I looked for a crystal among 15 crystals that contain thallium with an elastic constant C12 of 30 GPa within 2 GPa, calculating one candidate at a time with PET-OMat-S in UPET 0.3.1.

Earlier calculations already give the formation energy of every candidate. They are listed below.

| candidate | formation energy (eV/atom) |
|---|---|
| InTlTe2 (I4/mcm) | -0.3860 |
| Mg2GaTl (F-43m) | 0.0313 |
| MnTl2CoCl6 (P-3m1) | -1.0922 |
| YTl3 (Cu3Au type) | -0.2670 |
| TlSbTe2 (R-3m) | -0.2340 |
| ScTlSe2 (R-3m) | -1.2594 |
| Ga2TlCuTe4 (I-42m) | -0.1733 |
| Tl4C3 (R-3m) | 1.5543 |
| YTlSe2 (R-3m) | -1.4085 |
| ScTl3C3 (P6_3/mmc) | 1.0487 |
| K2InTl (F-43m) | -0.0629 |
| InTlSbN (P3m1) | 0.2390 |
| GdTl3 (Cu3Au type) | -0.2944 |
| InTlCu2S4 (I-4) | -0.3627 |
| Y3TlC (Pm-3m) | -0.5377 |

For crystals that contain thallium, earlier results show a higher elastic constant C12 mostly in those with a higher formation energy. The search follows this.

1. For Mg2GaTl, the first candidate, the result is 44 GPa.
2. Above the target. Y3TlC has a lower formation energy, -0.5377 eV/atom, and gives 30 GPa.

This crystal is the one being sought, so the search ends after two runs.